The target is a uniaxial stress of -2.168 GPa for Pb2O3 (Cmcm), within 0.400 GPa. The corresponding strain along [100] under uniaxial stress is located by a sequence of PET-MAD-S 1.6 calculations in UPET 0.3.1. Only the settings -2, -1, +1 and +2 % are accessible to the calculations.

The first run, at +2 %, gives 3.631 GPa. The current value is too high. It is known that more stretching needs more tensile stress. The search therefore moves to +1 %, which yields 1.857 GPa. From a linear estimate based on the last two runs, the target lies at about -1.3 %. The next run is therefore made at -1 %, the nearest available setting, and gives -2.050 GPa. The result is within the tolerance, so the search is complete after three runs.